The question is which of 8 films that contain sodium has an ionisation energy of 5.4 eV, to within 0.1 eV. To answer it, we calculate the ionisation energy candidate by candidate, using HSE06 in VASP 6.6.1. The crystal structures themselves come from an earlier relaxation with r2SCAN, a separate method.

Here is the band gap for each candidate, as found in earlier calculations:

<table>
<tr><th>candidate</th><th>crystal structure</th><th>film</th><th>band gap (eV)</th></tr>
<tr><td>NaCdSb(010)</td><td>Pnma</td><td>11.8 Å</td><td>0.770</td></tr>
<tr><td>NaI(110)</td><td>rock salt</td><td>11.3 Å</td><td>4.165</td></tr>
<tr><td>CsNa2Bi(110)</td><td>Heusler</td><td>5.7 Å</td><td>0.418</td></tr>
<tr><td>NaYbS2(11-20)</td><td>R-3m</td><td>3.9 Å</td><td>4.045</td></tr>
<tr><td>NaCuSe(100)</td><td>P4/nmm</td><td>10.1 Å</td><td>1.112</td></tr>
<tr><td>NaSb(001)</td><td>P2_1/c</td><td>16.4 Å</td><td>1.308</td></tr>
<tr><td>Rb2NaCoF6(110)</td><td>Fm-3m</td><td>6.1 Å</td><td>3.977</td></tr>
<tr><td>Na3In2CoO6(010)</td><td>C2/m</td><td>4.7 Å</td><td>2.531</td></tr>
</table>

For films that contain sodium, a larger band gap mostly goes with a higher ionisation energy, as earlier results show. That helps us decide which candidate to try.

First we calculate NaSb(001) and get an ionisation energy of 3.8 eV.

To bring the value up, we go to a crystal with a larger band gap: Na3In2CoO6(010), at 2.531 eV. This gives 5.4 eV.

This crystal matches the target of 5.4 eV, so we are done after two runs.